At which share of Li replaced by Na does Li2O (antifluorite) attain a mean nearest-neighbour distance of 2.2422 Å, within a tolerance of 0.0200 Å? Calculations with PBE in VASP 6.6.1 are used to answer this. Calculations are available only at the following settings: 0, 25, 50, 87.5 and 100 %.

At 100 %, the starting point, the calculation returns 2.4223 Å. At the extreme setting used first, the computed value is too high. The remaining settings lie on a single side, and 87.5 % is taken next. It gives 2.3552 Å.

Fitting a straight line to the two most recent runs gives an estimate of about 66 %. The nearest setting that can be used is 50 %, where the result is 2.2555 Å. The deviation from 2.2422 Å is within the tolerance. The search is therefore complete after three runs.

A complete record of the runs described above, in the order of execution, is given below.

```
share replaced (%)  mean nearest-neighbour distance (Å)
100                                              2.4223
87.5                                             2.3552
50                                               2.2555
```